## Which of the films that contain arsenic has the wanted electron affinity

Goal: among 10 films that contain arsenic, one with an electron affinity of 4.57 eV, within 0.03 eV. The electron affinity is calculated per candidate with r2SCAN in VASP 6.6.1. All structures had been relaxed beforehand with PBEsol.

For each candidate the band gap is already known from previous calculations, as shown below.

\begin{tabular}{lrrr}
\hline
candidate & crystal structure & film & band gap (eV) \\
\hline
MgSiAs2(110) & I-42d & 4.2 Å & 1.35 \\
Ga2In3SbAs4(100) & Imm2 & 8.5 Å & 1.06 \\
LiAsSe2(110) & C2/m & 5.4 Å & 0.49 \\
GaIn4As5(11-20) & R3m & 6.4 Å & 0.62 \\
Al4AsP3(11-20) & R3m & 9.8 Å & 1.19 \\
AlGa2AsP2(010) & Cm & 7.8 Å & 1.45 \\
Be5Sn5Sb6As4(110) & – & 11 Å, As at the surface & 0.17 \\
CdGeAs2(110) & I-42d & 8.4 Å & 0.73 \\
AlGaSbAs(11-20) & R3m & 8.3 Å & 1.05 \\
Al3In2AsP4(11-20) & R3m & 4.0 Å & 2.32 \\
\hline
\end{tabular}

Within films that contain arsenic, earlier results show that the electron affinity is mostly smaller when the band gap is larger. Candidates are chosen with this in mind.

We start with CdGeAs2(110) and obtain an electron affinity of 4.44 eV.

We need a higher value and therefore a smaller band gap. The next candidate, LiAsSe2(110) (0.49 eV), yields 4.77 eV.

A straight line through the last two results puts the target at a band gap of about 0.64 eV. Of those left, GaIn4As5(11-20) comes nearest (0.62 eV), and it gives 4.52 eV.

The earlier results narrow the wanted band gap to the range from 0.49 eV to 0.62 eV. None of the candidates not yet computed lies inside it, so the search stops here. The result closest to 4.57 eV was that of GaIn4As5(11-20), 4.52 eV.